At which strain along [010] under uniaxial stress does Co2W2CS (Pmn2_1) have a mean nearest-neighbour distance of 2.073 Å? Tolerance 0.001 Å. Runs use SevenNet-0 in SevenNet. The available settings are 0, +1, +2 and +3 %. Nothing in between can be run.

Started at 0 %. Result: 2.046 Å. Value too low at this point. Stretching a crystal usually moves its atoms apart, so we try +2 % next. The run gives 2.064 Å. A line through the last two points hits the target near +3.0 %. Closest option is +3 %. Got 2.073 Å. The result is within the tolerance. The search is finished after three runs.